This section asks which share of Te replaced by Se gives HfTeS (single layer) a band gap of 0.20 eV, within 0.04 eV. Each run is a PBEsol calculation in VASP. Before these calculations, all structures were relaxed with PBE. Runs can be carried out at 0, 33.3, 66.7 and 100 % but not in between or beyond these settings.

Our first run is at 100 % and gives 0.77 eV. Next came 66.7 %, which gave 0.50 eV. It was chosen because the first run, made at the outermost setting, had produced a value that was too high, leaving only the settings on one side. A straight line through the last two runs reaches the target at about 30 %. The nearest available setting is 33.3 %, which gives 0.23 eV. This is close enough to the target of 0.20 eV, within the tolerance, and the search ends after three runs.